### Target volume per atom among crystals of space group Cm

The question here is which of 8 crystals of space group Cm has a volume per atom of 25.3 Å³, to within 0.6 Å³. We calculate the volume per atom for one candidate at a time with vdW-DF-C09 in SIESTA. The table below gives the mean atomic mass of each candidate, which is already known.

```
candidate	mean atomic mass (u)
AlB3PN3	17
Cd2SeS	84
SiSn	73
Zn2CdO3	49
CuAgSi4P6	39
Zn2SeS	60
Ge2Sn2C	79
Zr4Hf4C3N5	74
```

For crystals of space group Cm, previous results suggest that the volume per atom is usually larger when the mean atomic mass is higher. This steers the search.

A first calculation, for AlB3PN3, yields a volume per atom of 10.8 Å³. The value falls short of the target, which points to a higher mean atomic mass. The next candidate is Ge2Sn2C, with 79 u, giving 22.4 Å³. The last two results, taken on a straight line, reach the target at a mean atomic mass of approximately 95 u. The candidate closest to this value is Cd2SeS (84 u), for which the result is 26.8 Å³. Outcome: no match. The mean atomic mass being sought should lie between 79 u and 84 u, judging by the results and the rule behind the search, yet no untried candidate has a mean atomic mass in that interval. The best we managed was 26.8 Å³, for Cd2SeS.